Which of 10 crystals that contain magnesium reaches a band gap of 1.783 eV, within 0.090 eV? To answer this, I computed the band gap of one candidate at a time with LDA in VASP.

The mean atomic mass of each candidate is already known and is listed in the table below.

| candidate | structure | mean atomic mass (u) |
|---|---|---|
| Mg2CdHg2Se5 | I-4m2 | 95.71 |
| MgGeTeSe | P4/mmm | 75.88 |
| MgWPb2O6 | Fm-3m | 71.85 |
| MgAg | CsCl type | 66.09 |
| MgZnO2 | P4/mmm | 30.42 |
| Mg6ZnS7 | I-4m2 | 31.12 |
| MgSb2 | I4/mcm | 89.27 |
| MgSe | rock salt | 51.64 |
| Mg4Sb2Se | P4/mmm | 59.96 |
| MgSb | Pbca | 73.03 |

The choice of candidates was guided by earlier results for crystals that contain magnesium, in which a higher mean atomic mass was mostly accompanied by a smaller band gap.

I began with MgSb and found a band gap of 0.795 eV.

That is too low. Moving to a lower mean atomic mass, I calculated MgSe, whose mean atomic mass is 51.64 u, and found 1.713 eV.

I find that MgSe satisfies the target with 1.713 eV, reached after two runs in total.